Adjusting share of As replaced by Sb to bring GaAlAs2 (P-4m2) to a target lattice parameter a

I want the share of As replaced by Sb at which GaAlAs2 (P-4m2) has a lattice parameter a of 4.4013 Å, to within 0.0200 Å. The runs are PBE calculations in GPAW. Runs are possible at 0, 25, 50, 75 and 100 % only, so I have to work with those points.

At 75 % the first run gives 4.3141 Å.

Too low. With a single run I cannot tell the direction, so I make a second run at 100 %, which gives 4.3945 Å.

The result matches the target of 4.4013 Å closely enough, so I end the search.